### Finding the biaxial strain in the (100) plane that gives Lu2Si2O7 (C2/m) a target strain normal to the plane

Which biaxial strain in the (100) plane gives Lu2Si2O7 (C2/m) a strain normal to the plane of -1.2 %, to within 0.2 %? Runs with r2SCAN in the unnamed plane-wave code settle the question. Only the settings -3, -1.5, +1.5 and +3 % are available for runs.

You start at -3 % and obtain 2.5 %.

So far the result is too high. We know that a crystal that is stretched in a plane usually gets thinner across it. This tells us which side to search, and the next run uses +1.5 %, which gives -1.2 %. With this result the search is complete.